**The formation energy of crystals that contain titanium: a search for a target value**

Here we search among crystals. There are 11 crystals that contain titanium to choose from. We want a formation energy of -0.950 eV/atom (within 0.080 eV/atom). Each calculation uses VASP with PBEsol and covers one candidate.

Each candidate's mean nearest-neighbour distance is known from earlier calculations. The table lists them.

```
candidate           mean nearest-neighbour distance (Å)
TiPt4Mo (F-43m)                                    2.71
Ti4CrN3 (P6_3/mmc)                                 2.16
HfTiNbN3 (P3m1)                                    2.16
TiRh (CsCl type)                                   2.66
KTi2AlO6 (Pmm2)                                    1.85
Hf2TiP2O (I4/mmm)                                  2.27
Ti2Pt2SiGe (R3m)                                   2.52
TiSnO4 (Cmmm)                                      1.98
MgTiGaIr (F-43m)                                   2.68
TiW2CN2 (P-6m2)                                    2.16
Ti2SiGe3 (C222_1)                                  2.57
```

In earlier results for crystals that contain titanium, mean nearest-neighbour distance and formation energy mostly rise together. So we pick candidates by their mean nearest-neighbour distance. We start with KTi2AlO6. The result is -2.771 eV/atom. With the result below the target, the search moved to Ti2SiGe3, whose mean nearest-neighbour distance is larger at 2.57 Å, and obtained -0.546 eV/atom. A linear estimate gives a mean nearest-neighbour distance of about 2.44 Å. We choose Ti2Pt2SiGe, whose mean nearest-neighbour distance of 2.52 Å is the closest remaining. The calculation gives -0.943 eV/atom. This crystal is the one we were looking for.